Calculations with EAM in LAMMPS were used to find which of 9 crystals of the WC type has an elastic constant C11 of 336 GPa, within 4 GPa. We calculated one candidate at a time. Previous calculations give the mean nearest-neighbour distance of all candidates. They are summarised in the table that follows.

| candidate | mean nearest-neighbour distance (Å) |
|---|---|
| CoCu | 2.52 |
| FePd | 2.66 |
| NiPd | 2.65 |
| CoAg | 2.72 |
| TaCu | 2.70 |
| AuPt | 2.81 |
| CoPt | 2.57 |
| NiAg | 2.73 |
| CuAg | 2.74 |

The search is guided by a trend seen in earlier results for crystals of the WC type. In these, a larger mean nearest-neighbour distance is mostly accompanied by a lower elastic constant C11.

FePd was calculated first and gave an elastic constant C11 of 250 GPa. The last result fell short of the target. We therefore moved to a smaller mean nearest-neighbour distance and calculated CoPt (2.57 Å), obtaining 336 GPa. It is therefore the crystal that was looked for. The search required two runs.